## A search among crystals that contain phosphorus for a chosen band gap

Goal: a band gap of 0.859 eV, to within 0.050 eV. The candidates are 9 crystals that contain phosphorus. PBEsol+D3 calculations in PySCF are run for one at a time. Before these calculations, the crystal structures had been relaxed with another method, PBEsol.

Each candidate comes with a known mean atomic mass:

| candidate | structure | mean atomic mass (u) |
|---|---|---|
| AlP | wurtzite | 29 |
| Al6AsP5 | P3m1 | 33 |
| In2AsP | P3m1 | 84 |
| Al3SbP2 | I-4m2 | 44 |
| In4AsP3 | Amm2 | 78 |
| K4ZnP2 | R-3m | 41 |
| GaAlP2 | P3m1 | 40 |
| Al6Sb2AsP3 | C2 | 48 |
| AlInP2 | P-4m2 | 51 |

We can use a trend here. Earlier results for crystals that contain phosphorus show that the band gap is mostly smaller where the mean atomic mass is higher. This points to the next candidate.

We start with GaAlP2. The result is 1.397 eV. Above target, so the search turns to a higher mean atomic mass. Al6Sb2AsP3 has 48 u and gives 0.873 eV. Close enough. This is the crystal with a result near 0.859 eV, and no more candidates are needed.